### Finding the biaxial strain in the plane normal to [001] that gives Bi2Te2Se (R-3m) a target pressure

This page tracks a search for the biaxial strain in the plane normal to [001] that brings the pressure of Bi2Te2Se (R-3m) to −1.74 GPa within 0.07 GPa, with each run done in the unnamed plane-wave code at the r2SCAN+rVV10 level. The settings open to us are -4.8, +1.22, +3.47 and +3.89 %, and no runs are possible in between.

A first run at −4.8 % comes out at 2.83 GPa. Our current value is too high. Physics points the way here: stretching a crystal lowers the pressure in it. Following that, we moved to +3.47 % and obtained −1.56 GPa. A linear estimate based on the last two runs suggests about +3.81 %, so the next run is at +3.89 %, which comes out at −1.73 GPa. This lies within the tolerance of the target, so the search ends here, after three runs.